**Search among crystals that contain lanthanum for a target volume per atom**

The aim is to find, among 12 crystals that contain lanthanum, one with a volume per atom of 28.47 Å³, within 0.70 Å³. Candidates are calculated one after the other with SCAN in VASP.

Known beforehand for all candidates is the mean atomic mass, given here:

| candidate | structure | mean atomic mass (u) |
|---|---|---|
| LaH3 | Fm-3m | 35.5 |
| Ba2LaTaO6 | R-3 | 69.1 |
| LaAs | rock salt | 106.9 |
| La2YAlO6 | P-6m2 | 49.0 |
| LaTiAlPbO6 | F-43m | 51.7 |
| LaZnSbO | P4/nmm | 85.5 |
| LaC2 | I4/mmm | 54.3 |
| La2YTaO7 | Cmmm | 60.0 |
| La3TlC | Pm-3m | 126.6 |
| KLaZr2O6 | Amm2 | 45.6 |
| La2MgTl | Heusler | 126.6 |
| LaLuTa2O8 | P2 | 67.0 |

The choice of the next candidate follows a trend from earlier results for crystals that contain lanthanum: where the mean atomic mass is higher, the volume per atom is mostly larger as well.

The search starts with La2YAlO6, which gives 15.07 Å³. The result falls short of the target. Next comes La3TlC, whose mean atomic mass is higher at 126.6 u. Result: 28.47 Å³. The target is met by La3TlC, at 28.47 Å³, after two runs.